For PdSe2 (Pa-3), which share of Se replaced by S gives a volume per atom of 19.78 Å³? A result within 0.20 Å³ counts. We find out with r2SCAN in VASP. Only a fixed set of settings can be run: 0, 37.5, 50, 87.5 and 100 %.

First run: at 50 %, we get 18.78 Å³. We are below the target, but one run gives no direction. The second run, at 100 %, gives 17.33 Å³. A straight line through the last two runs reaches the target at about 16 %. The nearest available setting is 0 %. It gives 20.22 Å³. One result at 0 % and one at 50 % bracket the target. So we go to 37.5 %, in between. It gives 19.16 Å³. The settings 0 % and 37.5 % are neighbours, and the target of 19.78 Å³ lies between their results. Neither result is within the tolerance, though. The closest is 0 %, with 20.22 Å³. A straight line between the two results reaches the target at about 16 %.